### Finding the pressure that gives Ti4CdP4S (I4/mmm) the wanted mean nearest-neighbour distance

So here's the problem: for Ti4CdP4S (I4/mmm), what pressure gives a mean nearest-neighbour distance of 2.37 Å, to within 0.01 Å? We'll work it out with PBEsol calculations in GPAW. Runs exist for 0, 4, 8 and 16 GPa. Those are the only settings we can pick from.

Our first setting is 0 GPa, and it gives 2.41 Å. The value so far is too high. We know that pressure usually brings the atoms closer together, so the next setting should lie on the side that corrects this. That points to 4 GPa, which gives 2.39 Å. If we draw a straight line through the last two runs, it reaches the target at about 8.0 GPa. The nearest setting we can use is 8 GPa, and that gives 2.37 Å. That is within the tolerance, so the search ends here, after three runs.